## Determination of the biaxial strain in the (100) plane that gave MgZnO2 (P-4m2) the wanted volume per atom

Calculations with PBEsol in VASP 6.6.1 were run to find the biaxial strain in the (100) plane that brought the volume per atom of MgZnO2 (P-4m2) to 11.77 Å³ within 0.03 Å³. No runs could be made outside the settings -2, -1, 0, +1 and +2 %.

Run one was done at −2 % and gave 11.59 Å³. The last result was too low. The next setting, −1 %, was chosen on the side indicated by the fact that stretching a crystal usually gives it more volume. It gave 11.72 Å³. Moving further in the same direction, a run at 0 % yielded 11.85 Å³. No setting met the tolerance. The target of 11.77 Å³ lay between the results for the neighbouring settings −1 % and 0 %, but neither result was close enough. The closest was −1 %, with 11.72 Å³. Linear interpolation between the two put the target at about −0.6 %.